**Finding the strain along [111] under uniaxial stress that gives IrSb3 (Im-3) a target transverse strain**

This page tracks a search for the strain along [111] under uniaxial stress that brings the transverse strain of IrSb3 (Im-3) to 0.45 % within 0.05 %, with each run done in VASP 6.6.1 at the PBEsol level. Runs are only possible at the following settings: -1.6, -0.8, +0.8 and +1.6 %.

At +1.6 %, the first calculation yields -0.44 %. Our current value is too low. Physics points the way here: a crystal that is stretched in one direction usually shrinks across it. Following that, we moved to -0.8 % and obtained 0.23 %. Fitting a straight line through the two most recent results gives about -1.59 %, and the nearest setting, -1.6 %, yields 0.47 %. The result is within the tolerance, which completes the search after three runs.